Tuning the density of Ba2TiPbO6 (Amm2) by biaxial strain in the (001) plane

The task is to find the biaxial strain in the (001) plane at which Ba2TiPbO6 (Amm2) has a density of 6.860 g/cm³, to within 0.009 g/cm³. The calculations use MACE-MPA-0 in MACE 0.3.16. The choice of settings is limited to -0.75, 0, +0.75 and +1.5 %.

The search begins at 0 %, with a result of 6.798 g/cm³.

So far the result is too low. We know that stretching a crystal usually lowers its density. This points to -0.75 % as the next setting, which gives 6.858 g/cm³. This falls within the tolerance. The search is complete after two runs.